The search covers 10 crystals of space group R-3m, with the aim of finding a maximum zone-centre phonon frequency without LO shift of 249 cm⁻¹ (tolerance 10 cm⁻¹). Candidates were calculated one after another with PET-OMat-S in UPET 0.3.1. Earlier calculations give the following values of the bulk modulus for the candidates.

```
candidate   bulk modulus (GPa)
Li6ZnAg                  23.87
Ti2NiRuSi2              142.81
Ca2Hg3Ge                 48.76
Ta5W2C7                 323.06
TaCrN2                  281.11
Co2Cu2Ag                142.41
Fe2TeSe                 132.08
InCuTe2                  57.16
LaMg2Pt9                160.91
ZrTa2Nb2N5              282.26
```

For crystals of space group R-3m, earlier results indicate that the maximum zone-centre phonon frequency without LO shift tends to be higher when the bulk modulus is higher. This was used to select the next candidate.

The calculation for Ti2NiRuSi2, taken first, yields 315 cm⁻¹. This is above the target, so a crystal with a lower bulk modulus was chosen next: Fe2TeSe, whose bulk modulus is 132.08 GPa. It gives 251 cm⁻¹. With this result within the tolerance, the search is complete. It required two runs.